Setting biaxial strain in the (10-10) plane to obtain a target volume per atom for SiO2 (P6_222)

Runs with PBE in VASP 6.6.1 were made to find the biaxial strain in the (10-10) plane at which SiO2 (P6_222) had a volume per atom of 13.92 Å³, within 0.02 Å³. The set of settings at which runs could be made was restricted to -0.8, 0, +0.8 and +1.6 %.

The search began at 0 %, which gave 14.03 Å³.
At this point the result was too high. It is known that stretching a crystal usually gives it more volume. The search therefore moved to -0.8 %, which gave 13.91 Å³.
This value was accepted as within the tolerance, which ended the search.